The question is at which biaxial strain in the (100) plane the density of MgZnO2 (P-4m2) reaches 4.169 g/cm³, within 0.009 g/cm³. I approached it with PBE calculations in VASP 6.6.1. Runs are possible at -1.2, 0, +1.2 and +2.4 % and at no other settings.

At 0 %, the calculation gives 4.117 g/cm³. At this point the result is too low. It is known that stretching a crystal usually lowers its density, so the search moves to −1.2 %. This gives 4.175 g/cm³. With the result inside the tolerance, the search stops at this point.